## Finding a wanted minimum direct gap among crystals that contain selenium

The aim is to find which of 8 crystals that contain selenium has a minimum direct gap of 4.7 eV, within 0.2 eV. The minimum direct gap is calculated with G0W0@HSE06 in VASP, one candidate at a time. All structures had first been relaxed using HSE06+D3, and these calculations start from the relaxed geometries.

The mean atomic mass of each candidate is already known and is listed in the table below.

```
candidate          mean atomic mass (u)
H4SeCN2 (Pmc2_1)                     15
Sb2Se3 (Pnma)                        96
SeCO (R3m)                           36
InSe (P-6m2)                         97
MoSe2 (P6_3/mmc)                     85
HfSe2 (CdI2 type)                   112
InSe (R3m)                           97
Se2C (Pbcn)                          57
```

For crystals that contain selenium, earlier results show a general trend: where the mean atomic mass is higher, the minimum direct gap is mostly smaller. This trend guides the choice.

The calculation for SeCO, the first candidate, gives 8.1 eV. Since the result is above the target, a crystal with a higher mean atomic mass is chosen next. This is MoSe2, whose mean atomic mass is 85 u, and its result is 2.1 eV. A straight line through the last two results places the target at a mean atomic mass of about 64 u. Of the remaining candidates, Se2C comes nearest, with 57 u, and it gives 4.8 eV. This crystal meets the target of 4.7 eV within the tolerance, and the search ends after three runs.